The aim of this series of runs is to find the strain along [001] under uniaxial stress at which the volume per atom of Si2GeN4 (P2_1/m) reaches 11.928 Å³, within 0.008 Å³. Each run is a GFN1-xTB calculation in tblite. Calculations in this data set can be run only at 0, +0.8, +1.6 and +2.4 %, and no intermediate settings are available.

The search begins at 0 %, where the result is 11.834 Å³. The result up to here was too low. Given that stretching a crystal usually gives it more volume, the appropriate next setting was +0.8 %, and it gave 11.872 Å³. The last step went in the right direction but not far enough, so the next run is made further on, at +1.6 %, and gives 11.910 Å³. Since the last change helped but did not go far enough, the next calculation is placed at +2.4 %, beyond the previous setting. It gives 11.948 Å³. Between the neighbouring settings +1.6 % and +2.4 % the result passes the target of 11.928 Å³, but neither of them lands within the tolerance, and no setting satisfies the search. The nearest result belongs to +1.6 %, with 11.910 Å³. Interpolating linearly between the two gives an estimate of about +1.98 %.